For In2SbN (Cm), which strain along [100] under uniaxial stress brings the mean nearest-neighbour distance to 2.319 Å, give or take 0.001 Å? We find out by running PBEsol in Quantum ESPRESSO. Calculations can be done at -3.6, -2.4, -1.2 and 0 % and at no other settings.

We start at -1.2 % and get 2.326 Å. The current value is too high. From physics, stretching a crystal usually moves its atoms apart, so the search moves on to -2.4 %. The result is 2.323 Å. The last two runs, joined by a straight line, point to roughly -4.0 %. We take -3.6 %, the nearest option, which gives 2.320 Å. That is within the tolerance, so the search ends here after three runs.